This search looked for a crystal among 12 films that contain boron whose surface energy came to 0.739 J/m² within 0.100 J/m², calculating each candidate in turn with PET-OMat-S+D3(BJ) in UPET. Values of the mean nearest-neighbour distance, taken from earlier calculations, were available for all candidates and are listed below.

| candidate | crystal structure | film | mean nearest-neighbour distance (Å) |
|---|---|---|---|
| B6As(0001) | R-3m | 7.9 Å | 1.745 |
| CaB6(110) | Pm-3m | 14.7 Å | 1.845 |
| AlB2AsP2(010) | Imm2 | 6.9 Å | 2.048 |
| Al2BAs3(010) | Imm2 | 11.4 Å | 2.226 |
| AlB3As2P2(010) | Cm | 6.8 Å | 2.025 |
| AlBPN(11-20) | P3m1 | 7.9 Å | 1.711 |
| AlGaB2N4(010) | Cm | 5.7 Å | 1.586 |
| B5P3N2(010) | Imm2 | 7.4 Å | 1.684 |
| Ga2BAs3(11-20) | P3m1 | 3.9 Å | 2.212 |
| B3PN2(100) | Imm2 | 5.5 Å | 1.569 |
| BAs(110) | zinc blende | 8.5 Å | 2.035 |
| InBSbP(11-20) | P3m1 | 3.9 Å | 2.130 |

Earlier results for films that contain boron had shown that those with a larger mean nearest-neighbour distance mostly had a lower surface energy. This guided the choice of candidates.

The first candidate, AlB3As2P2(010), gave a surface energy of 1.229 J/m². A result that high called for a larger mean nearest-neighbour distance. The next candidate, InBSbP(11-20), with a mean nearest-neighbour distance of 2.130 Å, gave 0.685 J/m². After two runs, InBSbP(11-20) was found to meet the target of 0.739 J/m², with 0.685 J/m².